In this section I look for the strain along [001] under uniaxial stress that brings the minimum direct gap of B8SbAsP6 (Amm2) to 1.06 eV, within 0.03 eV, with calculations done in GPAW at the GLLB-SC level. These calculations start from crystal structures which had been relaxed with HSE06 beforehand. Only the settings -3.6, -2.4, -1.2 and 0 % were available for the runs.

I started with a run at -1.2 %, which gives 1.54 eV. This value is higher than the target, and to find out which way to go a second run was made at -3.6 %, which gives 1.06 eV. This is close enough to the target of 1.06 eV, so the search ended after two runs.